Adjusting the strain along [110] under uniaxial stress to obtain the required volume per atom in TaP (I4_1md)

For TaP (I4_1md), the strain along [110] under uniaxial stress is sought at which the volume per atom equals 15.78 Å³ within 0.01 Å³. The search uses r2SCAN as implemented in the unnamed code. It should be borne in mind that the workflow permits runs at -0.8, 0, +0.8 and +1.6 % alone.

At 0 %, the starting point, the result is 15.74 Å³.

It is known that stretching a crystal usually gives it more volume. With the present value too low, the search therefore moves to +0.8 %, which returns 15.80 Å³.

The target of 15.78 Å³ falls between the results for 0 % and +0.8 %, two neighbouring settings, and outside the tolerance of both. The search therefore closes with no setting found. The nearest result is 15.80 Å³, from +0.8 %, and a straight-line estimate places the target at about +0.53 %.